This search looks for a crystal among 10 crystals that contain sulfur whose maximum zone-centre phonon frequency without LO shift comes to 212.6 cm⁻¹, to within 10.0 cm⁻¹. Each is calculated in turn with PET-MAD-S 1.6 in UPET.

Known mean atomic mass for each candidate:

```
candidate   structure  mean atomic mass (u)
Cd2HgSeS2        P3m1                    95
MgS          wurtzite                    28
V2SeS            Imm2                    53
Cd2Sn2Te3S       Pmmm                   110
LiLaSO         P4/nmm                    48
Cu3AsS4         P-43m                    49
Zn2HgSeS2        Imm2                    79
CdSn4Te3S2       I4mm                   103
Rb2S3          Cmc2_1                    53
Ga2Au2SeS3         Pm                    89
```

For crystals that contain sulfur, a higher mean atomic mass has mostly gone with a lower maximum zone-centre phonon frequency without LO shift in earlier results. That trend steers the selection.

1. First candidate: Rb2S3. Maximum zone-centre phonon frequency without LO shift: 460.4 cm⁻¹.
2. This is too high, so a crystal with a higher mean atomic mass comes next: Cd2Sn2Te3S, whose mean atomic mass is 110 u. It gives 155.7 cm⁻¹.
3. The result is below target, so Cd2HgSeS2, with a lower mean atomic mass of 95 u, is next. It gives 285.9 cm⁻¹.
4. A straight line through the last two results puts the target at a mean atomic mass of about 103 u. Closest remaining: CdSn4Te3S2 (103 u), giving 215.0 cm⁻¹.

The result is close enough to 212.6 cm⁻¹, so this crystal is the one. Search finished.